# Biaxial strain in its plane as a control parameter for the electron affinity of ZrHfS4 (single layer)

We want to find the biaxial strain in its plane at which ZrHfS4 (single layer) has an electron affinity of 4.980 eV, to within 0.008 eV. The calculations are done with HSE06 in VASP. Structural relaxation was done beforehand, with PBEsol. Keep in mind that calculations are possible at 0, +0.75, +1.5 and +3 % and at no other settings.

Run 1 is made at 0 %. Result: 5.004 eV. The first run used a setting at one end of the available range, and its result came out too high. Only settings on one side are left to try, so the next run uses +1.5 %. It gives 4.925 eV. Drawing a straight line through the last two results, we expect the target near +0.46 %. The closest setting we can use is +0.75 %. It gives 4.964 eV. Between 0 % and +0.75 % there is no further setting to try. Their results bracket the target of 4.980 eV, but neither lies within the tolerance, so the search stops here. We report +0.75 % as the closest, with 4.964 eV, and note that a linear interpolation places the target at about +0.45 %.